For HfTiO4 (P2_1), we look for the biaxial strain in the (001) plane that brings the strain normal to the plane to 1.130 %, within 0.100 %. Each run uses PBEsol in Quantum ESPRESSO 7.5. Here the calculations cover -1.6, -0.8, +0.8 and +1.6 % and no other settings.

Running first at −1.6 %, we get 1.391 %. Right now we are too high. Here the physics helps: a crystal that is stretched in a plane usually gets thinner across it. That points us to +0.8 %, which gives −0.632 %.

Now the target sits between the results at −1.6 % and +0.8 %, so we run −0.8 %, which lies between them, and get 0.686 %. The target of 1.130 % falls between the results for −1.6 % and −0.8 %, two neighbouring settings, but neither result lands within the tolerance. The closer one is −1.6 %, at 1.391 %. If we draw a straight line between the two results, it reaches 1.130 % at about −1.30 %.